To locate the isotropic strain giving a pressure of 25 GPa (within 1 GPa) for Ga2O3 (corundum), a series of PBEsol calculations was run in the unnamed plane-wave code. The grid of settings comprised -3, -2.25, -1.5 and -0.75 % only.

The first run, at -2.25 %, gave 18 GPa.

The result was too low. It is known that compressing the lattice raises the pressure. The search therefore moved to -3 %, and this run gave 25 GPa.

This lay close enough to the target of 25 GPa, and the search stopped after two runs.